**Biaxial strain in the (0001) plane as a control on the density of ReMo3S8 (P-6m2)**

Which biaxial strain in the (0001) plane gives ReMo3S8 (P-6m2) a density of 5.753 g/cm³, within 0.010 g/cm³? We answer this with PBE+D3(BJ) calculations in VASP 6.6.1. We restrict the search to 0, +0.8, +1.6 and +2.4 %, since these are the only settings at which a run is possible.

We begin at 0 %, which gives 5.897 g/cm³. The last value is too high, and stretching a crystal usually lowers its density. So we step to +1.6 %, where the calculation returns 5.753 g/cm³. This result meets the target within the tolerance, and the search ends.